Which of the crystals of space group P-4m2 has the wanted minimum direct gap

The task was to find a crystal with a minimum direct gap of 0.59 eV, within 0.08 eV, among 14 crystals of space group P-4m2. Calculations used PBE+D3(BJ) in GPAW, one crystal after another. Each candidate had a formation energy from previous calculations. These values are listed below.

| candidate | formation energy (eV/atom) |
|---|---|
| LiAlI4 | −0.89 |
| MgHgCl4 | −1.30 |
| Ga2SbP | −0.19 |
| ZnHgI4 | −0.72 |
| Zn2SeS | −0.76 |
| LiAlBr4 | −1.18 |
| CdHgBr4 | −0.84 |
| MgHgBr4 | −1.15 |
| CuAuBr2 | −0.11 |
| LiAlCl4 | −1.45 |
| CuAgBr2 | −0.29 |
| CdHgI2Br2 | −0.76 |
| CdHgCl4 | −0.92 |
| Al2SbP | −0.27 |

We relied on a trend seen in crystals of space group P-4m2. Where the formation energy was higher, the minimum direct gap was mostly smaller. The next candidate was picked on that basis.

The search began with Ga2SbP, which gave 0.17 eV. That was too low. So a crystal with a lower formation energy came next: CuAgBr2, with −0.29 eV/atom. It gave 0.72 eV. We drew a straight line through the last two results. It reached the target at a formation energy of about −0.27 eV/atom. The closest remaining candidate was Al2SbP (−0.27 eV/atom). It gave 0.63 eV. This crystal met the target of 0.59 eV. The search ended.